We searched for the share of Br replaced by I that brings the lattice parameter c of Li4BrCl3 (R-3m) to 36.82 Å within 0.04 Å, calculating each setting with PBE in VASP. Calculations are available only at 0, 33.3, 66.7 and 100 %, so the answer is limited to these settings.

A first calculation at 33.3 % yields 36.58 Å. That falls short of the target. To learn which way to move, we ran a second calculation at 100 %, with a result of 37.12 Å. A linear estimate from the last two runs points to about 63 %. We used 66.7 %, as near to this as possible, and found 36.84 Å. The target, 36.82 Å, is thus reached within the tolerance after three runs, and the search ends.